Crystals of three elements: selection by band gap

Among 9 crystals of three elements, one with a band gap of 1.21 eV (tolerance 0.10 eV) is sought. Candidates are calculated one by one using GLLB-SC in GPAW 26.7.0. All structures were first relaxed with PBE and then used as input.

The known mean atomic mass of each candidate is listed below.

\begin{tabular}{lr}
\hline
candidate & mean atomic mass (u) \\
\hline
Hf3Si3N8 (R-3m) & 52.3 \\
ZnGeO3 (R-3) & 37.2 \\
CaCd2As2 (P-3m1) & 82.9 \\
TiGeO4 (Cmmm) & 30.7 \\
Zn2As3I (C2/c) & 80.4 \\
ZrTiO4 (I-4m2) & 33.8 \\
AgAuF4 (I4/mcm) & 63.5 \\
ZrTiO4 (I4\_1/amd) & 33.8 \\
SrZn2As2 (P-3m1) & 73.6 \\
\hline
\end{tabular}

Guiding rule, from earlier results for crystals of three elements: the mean atomic mass and the band gap mostly move in opposite directions, so a higher mean atomic mass points to a smaller band gap. The search begins with Hf3Si3N8, for which the result is 3.10 eV. Since the result is above target, SrZn2As2 is chosen for its higher mean atomic mass of 73.6 u. It gives 0.47 eV. A straight line through the last two results puts the target at a mean atomic mass of about 67.6 u. Of the remaining candidates, AgAuF4 (63.5 u) is nearest. It gives 2.39 eV. Search stopped. Judging by the results and the rule that guided the search, the mean atomic mass of the wanted crystal should lie between 63.5 u and 73.6 u. None of the candidates left untried has a mean atomic mass in that range. The closest result came from SrZn2As2, at 0.47 eV. In total, three runs were made.